Calculations (PET-MAD-S 1.6, UPET) are used to find at which pressure the change in volume per atom of Ru (hcp) equals -0.900 %, to within 0.100 %. Runs are possible only at the following settings: 2.5, 5, 7.5 and 10 GPa.

At 10 GPa, -3.471 % is obtained. The first run was made at an end of the available range and gave a value that was too low, so only settings on one side remain. 5 GPa was run next and gave -1.827 %. A straight line through the last two runs reaches the target at about 2.2 GPa. The nearest available setting, 2.5 GPa, gives -0.938 %. This falls within the tolerance, so no further settings were tried.